This search asks which share of Al replaced by In gives Al2S3 (R-3c) a Debye temperature of 456.03 K, with a tolerance of 10.00 K. The answer comes from a series of calculations with PBEsol in the unnamed code. Only 0, 25, 50, 75 and 100 % are available as settings for the runs, and any answer must be chosen from among them.

Our first calculation, at 75 %, yields 315.79 K. The value is below the target. Since one run does not show the direction, we try 25 % next and get 453.98 K. The result lies within the tolerance, which means the search is finished. Reaching 456.03 K took two runs.